The aim was to find the pressure at which the change in volume per atom of ZrTiS4 (P-3m1) reached −2.80 %, within 0.20 %. Calculations with MACE-MPA-0+D3(BJ) in MACE were used to answer this. Calculations could be carried out only at 0.5, 1, 1.5 and 2 GPa.

A first calculation was made at 1.5 GPa. The result was −3.88 %. Being too low, the first result alone did not indicate which way to move. A second run at 1 GPa gave −2.75 %. This value was accepted as within the tolerance, which ended the search. Interpolating between the runs, exactly −2.80 % would have been reached at about 1.022 GPa.